Using PBE in SIESTA, we will search for the strain along [1-100] under uniaxial stress at which the maximum atomic spin moment of MnNiGe (P6_3/mmc) comes to 2.94 μB, allowing a deviation of 0.01 μB. You cannot pick any value you like here. Runs are possible at -3, -1.5, 0, +1.5 and +3 %, and at no other settings.

At 0 %, the first run comes out at 2.96 μB.

This value is above the target, and one point alone does not show the direction to move. A second run at +3 % gives 3.01 μB.

Next, we draw a straight line through the last two points. It meets the target near -1.2 %, so we run at -1.5 %, the closest setting, and get 2.93 μB.

Since this lies within the tolerance, no further runs are needed.